**Finding the strain along [111] under uniaxial stress that gives LiH (rock salt) a chosen minimum optical phonon frequency**

Suppose we need the minimum optical phonon frequency of LiH (rock salt) to be 605.7 cm⁻¹, within 2.0 cm⁻¹. We find the strain along [111] under uniaxial stress that achieves this by calculating with PBE in VASP 6.6.1 at one setting after another. Keep in mind that the search is limited to the settings -2, -1, +1 and +2 %, because runs can only be carried out at these.

The first run, at +2 %, gives 566.0 cm⁻¹.

We started at the edge of the range of settings. That result was too low, which left only the settings on one side as candidates. Of these, +1 % came next, with a result of 576.4 cm⁻¹.

A linear estimate from the last two runs puts the target at roughly −1.8 %. The nearest setting available is −2 %, and the run there yields 605.4 cm⁻¹.

This meets the target within the tolerance, and the search stops here. All together, three runs were made.